**Searching films that contain oxygen for a target electron affinity**

Here the task is to find, among 15 films that contain oxygen, a crystal with an electron affinity of 5.29 eV, within 0.20 eV. The electron affinity is calculated in VASP 6.6.1 with HSE06, candidate by candidate. Before these calculations, the structures were relaxed with PBEsol. For each candidate the band gap is already known from earlier work of this kind and appears in the table that follows.

```
candidate,crystal structure,film,band gap (eV)
Ti2SeO3(001),–,"9 Å, Se at the surface",2.7
V2SO4(010),–,"12 Å, S at the surface",2.1
Zr5Ti5Se2O18(100),–,"10 Å, Se at the surface",3.5
NaTaO3(001),Pnma,5.5 Å,5.0
MgSnO3(11-20),R-3,5.3 Å,3.6
SrCa2O3(001),–,"14 Å, Sr at the surface",2.8
BiVO4(110),I4_1/amd,7.7 Å,3.4
TiSiO4(100),Cmmm,12.5 Å,2.8
GeSnO4(001),P2_1/c,7.4 Å,2.2
CeO2(111),fluorite,12.5 Å,3.5
ThSiO4(110),–,"13 Å, O at the surface",5.9
Al2Si2O7(001),–,"9 Å, Al at the surface",6.5
KLaTiO4(100),P4/nmm,7.6 Å,4.4
CdBiBrO2(010),P2_1/m,6.3 Å,4.1
ZnCdSnO4(010),–,"10 Å, Zn at the surface",2.5
```

Earlier results for films that contain oxygen show that those with a larger band gap mostly have a smaller electron affinity. This relation guides the choice among the candidates.

The first candidate is KLaTiO4(100), whose electron affinity comes out as 1.15 eV.

To raise the value, a crystal with a smaller band gap is needed. V2SO4(010), with 2.1 eV, gives 5.29 eV.

It is thus the crystal that was looked for.